Which of 14 crystals that contain vanadium has a maximum zone-centre phonon frequency without LO shift of 498 cm⁻¹, within 20 cm⁻¹? I calculate the maximum zone-centre phonon frequency without LO shift one candidate at a time with MACE-MPA-0 in MACE 0.3.16. Below, I list the known mean atomic mass of every candidate.

| candidate | mean atomic mass (u) |
|---|---|
| VCoSi2 (P2_1) | 41.51 |
| VMoSi4 (F222) | 43.21 |
| VFe3N (Pm-3m) | 46.50 |
| VSiO4 (I4_1md) | 23.84 |
| Ti3VO6 (R3) | 29.05 |
| TiNbV2Si8 (Pmm2) | 38.94 |
| V3Ir (Pm-3n) | 86.26 |
| VCdO3 (Cmmm) | 42.27 |
| NbVSi2 (Pmmm) | 50.00 |
| TiVSiC (R3m) | 34.73 |
| ZrNbVN3 (Imm2) | 46.18 |
| Ba2VSiO6 (P4/mmm) | 44.97 |
| VGa2 (P6_222) | 63.46 |
| V3Zn8Pt (P4/mmm) | 72.58 |

Earlier results for crystals that contain vanadium show that those with a higher mean atomic mass mostly have a lower maximum zone-centre phonon frequency without LO shift. I use this to guide the choice. First, VSiO4: 788 cm⁻¹. Too high. I pick NbVSi2, with a higher mean atomic mass of 50.00 u, and get 390 cm⁻¹. The linear estimate from the last two runs is a mean atomic mass near 42.90 u. The closest remaining candidate is VMoSi4, at 43.21 u. It gives 425 cm⁻¹. A straight line through the last two results puts the target at a mean atomic mass of about 29.05 u. Of those left, Ti3VO6 comes nearest (29.05 u), and it gives 483 cm⁻¹. This is the crystal I was looking for, so the search ends here.